Choice of biaxial strain in the (0001) plane for a target strain normal to the plane of ScAl2InAs4 (P3m1)

We search for the biaxial strain in the (0001) plane that brings the strain normal to the plane of ScAl2InAs4 (P3m1) to -1.17 %, within 0.10 %, using PET-OMAD-S calculations in UPET 0.3.1. Calculations are available only at -1.5, -0.75, +0.75 and +1.5 %.

A first run at -1.5 % gives 1.14 %. The current value is too high, and a crystal that is stretched in a plane usually gets thinner across it. The search therefore moves to -0.75 %, which yields 0.57 %.

Fitting a straight line to the last two runs puts the target near +1.54 %. At +1.5 %, the nearest available setting, the result is -1.17 %. With the target of -1.17 % met within tolerance, no further run is needed. The search took three runs.